The task is to find, among 11 crystals that contain zinc, a crystal with an effective electron mass of 0.200 mₑ, give or take 0.030 mₑ. Calculations with PBEsol, carried out in VASP, are made for one candidate after another. From earlier calculations, we know the band gap of each candidate. The values are collected in the table below.

| candidate | structure | band gap (eV) |
|---|---|---|
| Zn4CdS5 | I-4m2 | 1.729 |
| Zn3HgSe2S2 | Pmm2 | 0.649 |
| ZnAlInSe4 | I-4 | 1.446 |
| MgZn2S3 | P3m1 | 2.258 |
| Ba3Ta2ZnO9 | P-3m1 | 3.394 |
| Zn6As2PBr3 | P1 | 0.347 |
| ZnAlGa3CdO8 | R3m | 2.250 |
| ZnSi2SnO6 | C2/c | 3.163 |
| Zn6Be2TeSeS6 | Pm | 0.934 |
| ZnGaTlO4 | R3m | 0.396 |
| Hf2Zn2GeO8 | C2/m | 2.620 |

The choice of candidates is guided by what earlier results show for crystals that contain zinc, namely that those with a larger band gap mostly have a larger effective electron mass.

1. We start with Zn3HgSe2S2, for which the calculation gives 0.082 mₑ.
2. That result is too low, so a crystal with a larger band gap comes next: Zn6Be2TeSeS6, whose band gap is 0.934 eV. It gives 0.184 mₑ.

Because this result meets the target of 0.200 mₑ within the tolerance, this crystal is the one the search was after.